For AlFe2B2 (Cmmm), I want to know at which biaxial strain in the (100) plane the volume per atom equals 9.04 Å³ to within 0.01 Å³. I run VASP 6.6.1 with PBE at a series of settings to find out. I can only run calculations at the following settings: -1, -0.5, 0, +0.5 and +1 %.

My first calculation was at 0 %. The result is 9.16 Å³. The value so far was too high. Since stretching a crystal usually gives it more volume, I moved to -0.5 %, on the side this points to, and obtained 9.10 Å³. The linear estimate from the last two runs is about -1.00 %. At -1 %, the nearest setting I can use, the result is 9.04 Å³. Since this is within the tolerance, no further runs were needed.